We look for the pressure that brings the volume per atom of LaB6 (Pm-3m) to 9.72 Å³, with a tolerance of 0.03 Å³. The calculations use PBEsol as implemented in SIESTA. The calculations are limited to a fixed set of settings, namely 0, 2.5, 5 and 10 GPa.

At 0 GPa, the starting point, the result is 10.25 Å³.

It is well established that pressure lowers the volume per atom. With the current value too high, the sensible next choice is 5 GPa, and it yields 9.98 Å³.

A linear estimate through the two most recent results points to about 9.8 GPa. At 10 GPa, the nearest setting available, we get 9.72 Å³.

That does it. The run at 10 GPa gives 9.72 Å³, which meets the target after three runs.